Which of 12 crystals that contain rubidium has a Debye temperature of 148.4 K, to within 7.0 K? I answer it with PET-OMat-S in UPET, one candidate after another. Here is the mean nearest-neighbour distance for each candidate, as known from earlier calculations.

| candidate | structure | mean nearest-neighbour distance (Å) |
|---|---|---|
| Rb2KAsF6 | Fm-3m | 2.361 |
| RbLaV2O6 | Fm-3m | 2.125 |
| RbBiSe2 | R-3m | 3.117 |
| Rb2SiF6 | Fm-3m | 2.022 |
| Rb3GaP2 | C2/c | 2.817 |
| Rb2Sn4Br5Cl5 | Cm | 2.821 |
| RbKBaSr5 | Amm2 | 4.313 |
| RbFeTe2 | C2/c | 2.842 |
| RbCdBr3 | cubic perovskite | 3.023 |
| RbNdMgHg | F-43m | 3.515 |
| RbOs2S6 | Fd-3m | 2.483 |
| Rb2WCl6 | Fm-3m | 2.671 |

The choice follows a trend from earlier results for crystals that contain rubidium: a larger mean nearest-neighbour distance mostly comes with a lower Debye temperature.

My first calculation is for Rb3GaP2 and gives 122.5 K. The result falls short, so a crystal with a smaller mean nearest-neighbour distance comes next. For Rb2WCl6 (2.671 Å) I get 128.8 K. A straight line through the last two results puts the target at a mean nearest-neighbour distance of about 2.217 Å. Of the crystals left, RbLaV2O6 comes nearest (2.125 Å), and it gives 526.4 K. Going by a straight line through the last two results, the target lies near a mean nearest-neighbour distance of 2.644 Å. The closest remaining candidate is RbOs2S6, at 2.483 Å, which gives 279.2 K. After four runs, the search ends without a match. The results so far and the rule behind the search point to a crystal with a mean nearest-neighbour distance between 2.483 Å and 2.671 Å, but none of the untried candidates lies in that range. The closest value comes from Rb2WCl6, at 128.8 K.